### Finding the pressure that gives NdFeNi4 (P-6m2) a set mean nearest-neighbour distance

The question is which pressure brings the mean nearest-neighbour distance of NdFeNi4 (P-6m2) to 2.454 Å, within 0.002 Å. Each run uses PBEsol in VASP. The search is limited to runs at 0, 4, 8 and 12 GPa.

Run one: 12 GPa, with 2.425 Å.
The current value is too low. As pressure usually brings the atoms closer together, the search steps to 8 GPa and obtains 2.441 Å.
A straight line through the last two runs reaches the target at about 4.7 GPa. The nearest available setting, 4 GPa, gives 2.455 Å.
This is within tolerance of the target, 2.454 Å, and the search ends after three runs.